Task: find the pressure that brings the mean nearest-neighbour distance of NiGe (Pnma) to 2.3217 Å (tolerance 0.0020 Å). Method: PBE, program: VASP. The calculations are restricted to the settings 0, 3, 6 and 9 GPa.

The first run, at 6 GPa, gives 2.3325 Å. With the value too high, the next setting is chosen on the side indicated by physics: pressure usually brings the atoms closer together. This gives 9 GPa, with the result 2.3231 Å. The deviation from the target 2.3217 Å is within the tolerance. The search ends here.